The question addressed here is which biaxial strain in the (0001) plane gives In3Ag7 (P3m1) a density of 10.306 g/cm³, with a tolerance of 0.010 g/cm³. The answer is obtained from LDA calculations in SIESTA. Runs can be carried out at -2.25, -1.5, -0.75 and 0 % only.

At 0 %, the starting point, the calculation returns 10.089 g/cm³. The present value is too low. As stretching a crystal usually lowers its density, the appropriate next setting is -1.5 %. The calculation at this setting gives 10.244 g/cm³. The straight line through the two latest results crosses the target at about -2.10 %. Accordingly, the next run is made at -2.25 %, the closest available setting. It gives 10.305 g/cm³. This value agrees with the target of 10.306 g/cm³ within the tolerance, so no further run is required.